We have 12 crystals that contain lanthanum, and we want to find one with a c-axis product of resistivity and mean free path of 7.90 ×10⁻¹⁶ Ω m², within 0.60 ×10⁻¹⁶ Ω m². The c-axis product of resistivity and mean free path is calculated with PBEsol in VASP 6.6.1, one candidate at a time. Earlier calculations give us the volume per atom of every candidate. These values are collected in the following table.

| candidate | volume per atom (Å³) |
|---|---|
| LaRh2Ge2 (I4/mmm) | 18.201 |
| LaAlSi (P-6m2) | 22.257 |
| LaRhGe3 (I4mm) | 19.387 |
| LaGa3Pt (I4mm) | 19.608 |
| La2CF (R-3m) | 18.890 |
| CaLa (P4/nmm) | 37.398 |
| LaAu2Ge2 (I4/mmm) | 20.346 |
| LaGa2 (I4_1/amd) | 23.009 |
| LaRuSi (P4/nmm) | 20.769 |
| LaCd2Ge2 (P-3m1) | 24.171 |
| LaRu2P2 (I4/mmm) | 17.051 |
| LaRuSi3 (I4mm) | 17.708 |

Earlier results for crystals that contain lanthanum show that those with a larger volume per atom mostly have a larger c-axis product of resistivity and mean free path as well. We can use this to guide our choice among the candidates.

1. The first candidate is LaRh2Ge2. Its c-axis product of resistivity and mean free path comes out as 10.11 ×10⁻¹⁶ Ω m².
2. To bring the value down, a crystal with a smaller volume per atom is needed. LaRuSi3, with a volume per atom of 17.708 Å³, gives 12.38 ×10⁻¹⁶ Ω m².
3. The result for LaRuSi3 does not follow the rule of thumb and moves away from the target. So we should not rely on the volume per atom alone. The search continues. Since the value exceeds the target, the next candidate should have a smaller volume per atom. The calculation for LaRu2P2, whose volume per atom is 17.051 Å³, gives 8.26 ×10⁻¹⁶ Ω m².

That is within the tolerance, which means we have found the crystal we wanted.